The task here is to find, among 14 crystals that contain oxygen, a crystal whose longitudinal speed of sound is 5.920 km/s within 0.100 km/s. Each candidate is calculated in turn with MACE-MPA-0 in MACE 0.3.16.

As a guide, the following table lists the known mean atomic mass of each candidate.

| candidate | mean atomic mass (u) |
|---|---|
| LiRhO2 (R-3m) | 35 |
| NaLaTi2O6 (Fm-3m) | 35 |
| Cs2Na2Sb2O5 (Cm) | 58 |
| K2Y2S3O (Pm) | 46 |
| ZnCuO2 (P4/mmm) | 40 |
| CaHfMoO6 (P312) | 46 |
| SiO2 (P3_121) | 20 |
| Y2TeO6 (R-3) | 45 |
| CdSnO3 (Pca2_1) | 56 |
| YMg2NbO6 (Cc) | 33 |
| TaNb2VO8 (Cmmm) | 45 |
| SrPbO3 (cubic perovskite) | 69 |
| LiTi2BiO6 (P4/mmm) | 41 |
| LaEuO3 (P3m1) | 68 |

Earlier results for crystals that contain oxygen show that those with a higher mean atomic mass mostly have a lower longitudinal speed of sound. We use this to guide the choice among the candidates.

For CaHfMoO6, the first candidate, the calculation yields 5.250 km/s.

We are below the target, so a crystal with a lower mean atomic mass comes next. For ZnCuO2, with 40 u, the value is 5.857 km/s.

Since the result falls within the tolerance, the search ends with this crystal.